I want to find the biaxial strain in the (0001) plane at which Ba6NaLiN2 (P-6m2) has a volume per atom of 41.90 Å³, within 0.10 Å³. For this, I run PBEsol calculations in VASP 6.6.1. My calculations are restricted to the settings 0, +1, +2 and +3 %, so I cannot evaluate any value in between.

Run 1 is at 0 %. It gives 40.40 Å³. The result so far is too low. Since stretching a crystal usually gives it more volume, I move to +1 %, which gives 41.18 Å³. I estimate the target at about +1.9 % with a straight line through the previous two runs. Running at +2 %, the nearest setting, I obtain 41.97 Å³. The result lies within the tolerance. I end the search after three runs.

Below, the runs described in this protocol are given in the order in which I made them.

```
strain (%),volume per atom (Å³)
0,40.40
1,41.18
2,41.97
```